### Search among aluminium vacancies in crystals that contain cobalt for a given defect formation energy

This section looks among 8 aluminium vacancies in crystals that contain cobalt for one whose defect formation energy lies within 0.10 eV of 0.48 eV. Each candidate was calculated in turn with PBE in VASP.

Earlier calculations give the outward shift of the neighbours for every candidate, as shown below.

\begin{tabular}{lrrr}
\hline
candidate & crystal structure & defect & mean outward shift of neighbours (Å) \\
\hline
TiAl5CoMo & P4/mmm & Al vacancy (next to 8 Al and 4 Mo), cell of 31 atoms & -0.04 \\
Al2CoRh & P4/mmm & Al vacancy, cell of 31 atoms & -0.02 \\
Al3CoPtRh & P4mm & Al vacancy (next to 4 Pt and 4 Rh), cell of 23 atoms & -0.01 \\
Al5Co & P2/m & Al vacancy (next to 8 Al and 4 Co), +2\% biaxial strain in the (001) plane, cell of 23 atoms & -0.05 \\
Al12CoRu & Amm2 & Al vacancy (next to 10 Al and 1 Ru), cell of 27 atoms & -0.10 \\
La2AlCo2As & P4mm & Al vacancy, cell of 23 atoms & 0.08 \\
AlCo & P4/mmm & Al vacancy, −0.5\% biaxial strain in the (001) plane, cell of 31 atoms & -0.01 \\
Al5Co4Ni & P4/m & Al vacancy (8-fold site), cell of 29 atoms & -0.01 \\
\hline
\end{tabular}

In earlier results for aluminium vacancies in crystals that contain cobalt, those with a larger outward shift of the neighbours mostly had a higher defect formation energy. I relied on this when choosing the next candidate.

I began with the Al vacancy in La2AlCo2As, which gave 2.44 eV.

To bring the value down, I chose the Al vacancy in Al3CoPtRh, whose outward shift of the neighbours is smaller at -0.01 Å. Its result was 1.67 eV.

This is too high, so I turned to a crystal with a smaller outward shift of the neighbours: the Al vacancy in Al5Co, whose outward shift of the neighbours is -0.05 Å. It gave 0.46 eV.

With this result inside the tolerance, this crystal is the one sought, found after three runs.